## Finding the share of Se replaced by S that gives PdSe2 (Pa-3) a target density

Which share of Se replaced by S brings the density of PdSe2 (Pa-3) to 6.319 g/cm³, within 0.080 g/cm³? The answer is sought with PBE in VASP. Calculations are available only at the following settings: 0, 37.5, 50, 87.5 and 100 %.

We start at 87.5 % and obtain 5.611 g/cm³.

Since the result is too low and one run cannot tell the direction, a second run follows at 50 %. It gives 6.319 g/cm³. That falls within the tolerance, which ends the search. It took two runs in total.